## Tuning the volume per atom of MgAl2C2 (P-3m1) by varying the biaxial strain in the (11-20) plane

The task is to find the biaxial strain in the (11-20) plane at which MgAl2C2 (P-3m1) has a volume per atom of 11.683 Å³, within 0.030 Å³. For this, calculations are made with PBEsol in Quantum ESPRESSO 7.5. It should be kept in mind that runs are possible at -1.6, -0.8, 0, +0.8 and +1.6 % and at no other settings.

The first run is made at -0.8 %, and a value of 11.243 Å³ is obtained. So far the result is too low. It is known that stretching a crystal usually gives it more volume. Accordingly, +0.8 % is tried next, and 11.532 Å³ is obtained. If a straight line is drawn through the last two results, the target is reached at about +1.64 %. The run is made at the nearest available setting, +1.6 %, and gives 11.680 Å³. The required accuracy has been reached, and the search is finished with three runs.

In the following table, the runs are shown in the sequence in which they were made.

```
strain (%)  volume per atom (Å³)
-0.8                      11.243
0.8                       11.532
1.6                       11.680
```